The search covers 15 crystals of three elements, looking for a maximum zone-centre phonon frequency without LO shift of 647 cm⁻¹ with a tolerance of 20 cm⁻¹. Each candidate is calculated separately with PBEsol in the unnamed code.

The following table collects the bulk modulus of each candidate from earlier calculations.

```
candidate  structure  bulk modulus (GPa)
Ti3Co4Rh        R-3m              213.51
Mn2ZnNi       P4/mmm              147.40
HgSn5Se6        C2/m               57.12
Sc4GaN5         R-3m              215.28
VWO4           I-4m2              211.49
Al3CuAg         P3m1              101.23
Al2NiRu       P4/mmm              192.19
HfNbGe2       P4/mmm              138.50
Ga3AlAs4       P-4m2               70.27
NbTlO4          P2/c              143.16
In2Au2Sn       P-3m1               70.10
In2Ni3Sb      P6/mmm              123.34
VCdO3           P4mm               76.45
LuWO4           Cmmm              201.18
PdSnS         Pca2_1              112.40
```

Within crystals of three elements, those with a higher bulk modulus have mostly shown a higher maximum zone-centre phonon frequency without LO shift in earlier results, and the selection follows this rule.

The first candidate is HfNbGe2, with a maximum zone-centre phonon frequency without LO shift of 256 cm⁻¹. With the result below the target, the search moves to a higher bulk modulus and takes Sc4GaN5 (215.28 GPa), which gives 661 cm⁻¹. This crystal meets the target of 647 cm⁻¹, so the search ends after two runs.